A wanted maximum zone-centre phonon frequency without LO shift and where to find it among crystals of space group P3m1 that contain copper

The question is which of 10 crystals of space group P3m1 that contain copper has a maximum zone-centre phonon frequency without LO shift of 268 cm⁻¹ within 6 cm⁻¹. To answer it, we calculate the maximum zone-centre phonon frequency without LO shift with PET-OMat-S in UPET, taking the candidates one by one. Each candidate's mean nearest-neighbour distance is already available from earlier calculations, and the table below sets these values out.

```
candidate,mean nearest-neighbour distance (Å)
Ni2CuIr3,2.5814
CuAgIr,2.6660
ZnCuSeS,2.3263
CoNiCu,2.4646
Al4CoCu3,2.5679
Al3CuPt,2.4941
LuCuIN,2.1865
InCuAgPd,2.7212
Cu5Au4Sn3,2.7415
CuAg,2.6260
```

Our choice is guided by earlier results for crystals of space group P3m1 that contain copper, in which a larger mean nearest-neighbour distance mostly went along with a lower maximum zone-centre phonon frequency without LO shift.

For the first candidate, LuCuIN, the maximum zone-centre phonon frequency without LO shift comes to 556 cm⁻¹. As the last result is too high, we pick CuAg, whose mean nearest-neighbour distance of 2.6260 Å is larger, and find 221 cm⁻¹. If we draw a straight line through the last two results, the target falls at a mean nearest-neighbour distance of roughly 2.5643 Å. The closest remaining candidate is Al4CoCu3, at 2.5679 Å, which yields 323 cm⁻¹. By a linear estimate from the last two results, the target should lie at a mean nearest-neighbour distance of about 2.5992 Å. The candidate left that comes nearest is Ni2CuIr3, with 2.5814 Å, and its result is 264 cm⁻¹. With this result inside the tolerance, we have found the crystal we were looking for.